We want the strain along [100] under uniaxial stress that brings the volume per atom of TiO2 (Pnma) to 16.647 Å³, with a tolerance of 0.005 Å³. To find it, we run calculations with PBEsol in VASP at several settings. Only the settings 0, +0.5, +1 and +1.5 % are open to us, so we work with these.

Run one is at 0 % and yields 16.567 Å³. So far the result is too low. Here it helps that stretching a crystal usually gives it more volume. Following that, we move to +1 %, which gives 16.644 Å³. The result falls within the tolerance, so the search is finished after two runs.